## Surface energy as a criterion for choosing among films that contain iodine

This entry searches 10 films that contain iodine for a surface energy of 0.235 J/m², allowing a deviation of 0.020 J/m². Each candidate is calculated separately with PBEsol in GPAW. Listed below is the mean nearest-neighbour distance of each candidate, as found in earlier calculations.

| candidate | crystal structure | film | mean nearest-neighbour distance (Å) |
|---|---|---|---|
| CuTe2I(100) | P2_1/c | 7.9 Å | 2.525 |
| InI(001) | Cmcm | 9.4 Å | 3.162 |
| CsPbI3(010) | Pnma | 4.8 Å | 3.132 |
| Tl3IBr2(11-20) | P-6m2 | 6.8 Å | 3.121 |
| Na3Li3I2Cl4(110) | P2/m | 10.4 Å | 2.490 |
| Cs3I2Br(100) | Cmmm | 15.7 Å | 3.761 |
| Co2AsI(11-20) | P-6m2 | 5.4 Å | 2.326 |
| Mg2AsI(11-20) | R3m | 11.0 Å | 2.587 |
| LiI(110) | rock salt | 10.5 Å | 2.842 |
| KI(001) | rock salt | 14.0 Å | 3.479 |

Earlier results for films that contain iodine show that those with a larger mean nearest-neighbour distance mostly have a lower surface energy. This guides the choice of candidates. The search begins with Tl3IBr2(11-20). Its surface energy is calculated to be 0.152 J/m². The value lies below the target. The search therefore turns to LiI(110), whose mean nearest-neighbour distance of 2.842 Å is smaller, and obtains 0.243 J/m². Its value lies within the tolerance, and this crystal is accordingly the one that was sought. The search required two runs.